# Searching among crystals that contain phosphorus for a chosen refractive index

Which of 14 crystals that contain phosphorus has a refractive index of 2.451, within 0.040? To answer this, PBEsol calculations are run in the unnamed plane-wave code on one candidate after another.

Earlier calculations provide the band gap of each candidate, and the table below summarises them.

```
candidate	band gap (eV)
Cs4Ca4SbAs2P (I4mm)	1.6
Cd2SiGeP4 (I-4)	1.2
Al2GaAsP2 (Cm)	1.3
GaP (zinc blende)	1.5
MgP2O6 (C2/m)	5.0
Al3Ga3As4P2 (P1)	1.3
Na2CuPS4 (I-4)	2.1
AlGa4P5 (I-4m2)	1.4
Al5InP6 (C222)	1.5
Al3As2P (P3m1)	1.3
AlGa5P6 (C222)	1.5
BP (zinc blende)	1.1
GaAlP2 (Pmc2_1)	1.3
Zn2GaPN4 (I-4)	2.4
```

The choice was guided by a trend seen in earlier results for crystals that contain phosphorus, namely that a larger band gap mostly comes with a lower refractive index. The search begins with GaAlP2, for which the calculation gives 3.068. The value exceeds the target, and the search therefore moves to a larger band gap. For Na2CuPS4, with a band gap of 2.1 eV, the result is 2.391. As this is below the target, the next candidate is Cs4Ca4SbAs2P, whose band gap of 1.6 eV is smaller. Its calculation yields 2.500. At this point the search comes to an end without a match. Taken together, the results so far and the rule that guided the search place the wanted crystal at a band gap between 1.6 eV and 2.1 eV, yet none of the candidates not yet tried falls in that interval. The closest result was that of Cs4Ca4SbAs2P, at 2.500.